This workflow looks for the biaxial strain in the (0001) plane that brings the density of GeTe (R3m) to 5.899 g/cm³, allowing a deviation of 0.010 g/cm³, and answers the question with PBE calculations in GPAW. No runs can be made between the listed settings, which are -2.4, -1.2, 0, +1.2 and +2.4 %.

At 0 %, the starting point, the result is 5.967 g/cm³. The value obtained so far is too high. Because stretching a crystal usually lowers its density, the search moves to +2.4 %, which gives 5.817 g/cm³. A straight line through the last two runs reaches the target at about +1.1 %. The nearest available setting is +1.2 %, which gives 5.893 g/cm³. The value is close enough to the target, and the workflow ends the search at this point.

Taken together, the runs described in this section are summarised below in the order in which they were made.

| strain (%) | density (g/cm³) |
|---|---|
| 0 | 5.967 |
| 2.4 | 5.817 |
| 1.2 | 5.893 |